We want a crystal with a mean nearest-neighbour distance of 2.15 Å, within 0.05 Å, from a list of 15 crystals that contain silver. Method: PBEsol, program: VASP 6.6.1, one candidate per run. We already have the mean atomic mass for all candidates, listed here:

```
candidate    structure  mean atomic mass (u)
ScTi2AgO6        I-42m                  34.5
Ag3O4           P2_1/c                  55.4
CaLaAgTeO6       F-43m                  51.0
GaAgTe2           P3m1                 108.2
Ag4SnSe2S2     P-42_1m                  85.8
Ag6ICl5           Cmmm                  79.3
KNaAgI3           Pmm2                  91.8
Ag2PdH4         I4/mmm                  46.6
InAgSO            P3m1                  67.7
CsAg2BrCl2        Cmcm                  83.2
AgSn3           I4/mmm                 116.0
Ag4TeS5           I4/m                  71.9
MgAg2SiTe4        Ama2                  97.3
CuAgB2H8          P3m1                  16.8
In2NiCu2Ag3        R3m                  92.4
```

In earlier results for crystals that contain silver, those with a higher mean atomic mass mostly showed a larger mean nearest-neighbour distance. So we lean on the mean atomic mass when choosing. We started with GaAgTe2. Its mean nearest-neighbour distance comes out at 2.64 Å. Since the value exceeds the target, the next candidate is CsAg2BrCl2, whose mean atomic mass is lower at 83.2 u. Its result is 2.73 Å. The result for CsAg2BrCl2 goes against the guide, so there is more at play than mean atomic mass. We keep going. Since the value exceeds the target, the next candidate is CaLaAgTeO6, whose mean atomic mass is lower at 51.0 u. Its result is 2.15 Å. This one fits 2.15 Å within the tolerance, so the search ends here after three runs.